**Which of the crystals with the cubic perovskite structure has the wanted lattice parameter a**

Which of 10 crystals with the cubic perovskite structure has a lattice parameter a of 5.588 Å, within 0.060 Å? The lattice parameter a is calculated with optB88-vdW in SIESTA, one candidate at a time. For every candidate, the mean atomic mass is known in advance:

```
candidate,mean atomic mass (u)
KCaCl3,37.11
BaSnO3,60.81
BaTiO3,46.64
BaZrO3,55.31
KTaO3,53.61
TaPbO3,87.23
BaTaO3,73.26
LaGaO3,51.33
TlHgBr3,128.94
CsHgBr3,114.64
```

In earlier results for crystals with the cubic perovskite structure, crystals with a higher mean atomic mass mostly show a larger lattice parameter a, and the candidates are chosen accordingly.

For the first candidate, BaSnO3, the result is 4.201 Å. Since the result is too low, CsHgBr3 is chosen for its higher mean atomic mass (114.64 u). It gives 5.609 Å. This matches the target of 5.588 Å within the tolerance, and after two runs the crystal sought has been found.